The target is a density of 4.409 g/cm³ for GaCuS2 (I-42d), with a tolerance of 0.005 g/cm³. The setting varied is the biaxial strain in the (001) plane. Each run uses r2SCAN in the unnamed plane-wave code. Calculations are available only at -1.5, -0.75, 0, +0.75 and +1.5 %.

The first run is at +0.75 %. It gives 4.382 g/cm³.

A result that is too low calls for a change of setting. The change is chosen because stretching a crystal usually lowers its density. 0 % is taken next. It yields 4.409 g/cm³.

This is within the tolerance. The search ends here.